In this exercise, we look for the strain along [100] under uniaxial stress at which HfO2 (Pca2_1) has a density of 10.488 g/cm³, to within 0.005 g/cm³. The calculations use r2SCAN in the unnamed code. Keep in mind that runs exist for -0.5, 0, +0.5 and +1 % only.

The calculation at 0 % comes out at 10.471 g/cm³.

At this point the result is too low, and stretching a crystal usually lowers its density. The search therefore continues with -0.5 %, which yields 10.498 g/cm³.

The target of 10.488 g/cm³ sits between the results for -0.5 % and 0 %, but no setting lies between these two, and neither result is within the tolerance. The closest is -0.5 %, with 10.498 g/cm³. A straight line through both results hits the target at about -0.31 %.